## Finding the share of As replaced by N that gives GaAs (zinc blende) a chosen mean nearest-neighbour distance

The question for GaAs (zinc blende) is at which share of As replaced by N its mean nearest-neighbour distance reaches 2.0695 Å, within 0.0300 Å. We answer it with PET-OMat-S calculations in UPET. It is worth keeping in mind that the runs are limited to a fixed set of settings, namely 0, 25, 50, 75 and 100 %.

At 25 %, the starting point, the result is 2.2289 Å. That is too high, and a single run does not show which way to move, so a second run follows at 75 %. It gives 2.0800 Å. Since this lies within the tolerance, no further runs are needed. In total the search took two runs.